This search asks which share of Co replaced by Cu gives Co3S4 (Fd-3m) a formation energy of -0.564 eV/atom, with a tolerance of 0.020 eV/atom. The answer comes from a series of calculations with PBEsol in VASP 6.6.1. Only 0, 33.3, 66.7, 83.3 and 100 % are available as settings for the runs, and any answer must be chosen from among them.

We begin with a first run at 100 %, which gives -0.082 eV/atom. Since the first run sat at the edge of the available settings and its value was too high, all remaining candidates lie on one side. Of these, 66.7 % comes next, and it gives -0.303 eV/atom. A linear estimate from the last two runs points to roughly 27 %. The nearest setting we can use is 33.3 %, which gives -0.527 eV/atom. We moved the right way, but the target has not been reached yet. The next run, further on at 0 %, gives -0.570 eV/atom. That result is close enough to the target, -0.564 eV/atom, and the search ends after four runs. Between the runs, the value would pass through exactly -0.564 eV/atom at about 4.6 %, according to interpolation.